## Matching a wanted elastic constant C12 across crystals of two elements

The search covers 12 crystals of two elements and looks for an elastic constant C12 of 59.1 GPa, allowing 6.0 GPa. Candidates are calculated singly with WC, using GPAW. The table below lists the volume per atom of each candidate, as known from earlier calculations.

```
candidate             volume per atom (Å³)
HgTe (wurtzite)                       34.7
ZnIn (CsCl type)                      20.3
TiC (zinc blende)                     12.9
Mg2Pb (antifluorite)                  26.5
LaS (rock salt)                       24.6
AlAs (wurtzite)                       22.9
ZnAg (CsCl type)                      15.2
InAs (wurtzite)                       28.1
PdSe (rock salt)                      17.8
NbAs (I4_1md)                         17.2
CdO (rock salt)                       12.9
TaC (zinc blende)                     13.8
```

In earlier results for crystals of two elements, crystals whose volume per atom is larger mostly have an elastic constant C12 that is lower, which serves as a guide for the selection.

The first calculation, for AlAs, yields 50.9 GPa. This is too low, so the next candidate should have a smaller volume per atom. The choice is ZnIn, whose volume per atom is 20.3 Å³, and it gives 56.1 GPa. This crystal is therefore the one the search was looking for, and the search ends after two runs.